Here the biaxial strain in the (001) plane is varied until the volume per atom of KNaGeF6 (F-43m) comes to 15.715 Å³, allowing 0.020 Å³ either way. Each run is a PBE calculation in GPAW 26.7.0. Of all the settings one might want, only -1.5, -1, -0.5 and 0 % can actually be computed.

The first calculation is at 0 % and yields 15.834 Å³.
Here it helps to recall that stretching a crystal usually gives it more volume. The value is currently too high, so the next run uses −1 % and gives 15.620 Å³.
Drawing a straight line through the last two points puts the target near −0.56 %. I used −0.5 %, the closest available setting, and got 15.726 Å³.
That counts as a match for the target, and the search is finished after three runs.